Here is how I searched 9 point defects in crystals that contain indium for a defect formation energy of 2.689 eV, within 0.100 eV. The runs used LDA in GPAW 26.7.0, one candidate at a time.

Here is the maximum shift of a host atom of each candidate from earlier calculations.

```
candidate	crystal structure	defect	max. shift of a host atom (Å)
Hf2InC	P6_3/mmc	In vacancy, cell of 31 atoms	0.03
Al2GaInS6	R3	In-on-Al antisite (site 1 of 2), cell of 30 atoms	0.17
GaInAs2	P-4m2	In-on-Ga antisite, cell of 32 atoms	0.13
AlGaInAs3	Pmm2	Ga-on-In antisite (site 2 of 2), cell of 24 atoms	0.13
GaIn2As3	I-4m2	Ga vacancy, cell of 29 atoms	0.29
GaIn3As4	P-43m	In vacancy, cell of 31 atoms	0.40
Ga5In3As8	Amm2	Ga vacancy (site 3 of 3), cell of 31 atoms	0.35
InAs	zinc blende	As vacancy, cell of 31 atoms	0.33
GaInTe2	R-3m	Ga vacancy, cell of 27 atoms	0.10
```

For point defects in crystals that contain indium, earlier results show a clear trend. A larger maximum shift of a host atom usually means a higher defect formation energy. So I picked candidates with that in mind. I started with the Ga vacancy in GaInTe2, which gave 0.244 eV. The value was too low, so the next candidate needed a larger maximum shift of a host atom. The As vacancy in InAs has 0.33 Å. Its result was 2.676 eV. That matches 2.689 eV within the tolerance. This is the one. It took two runs.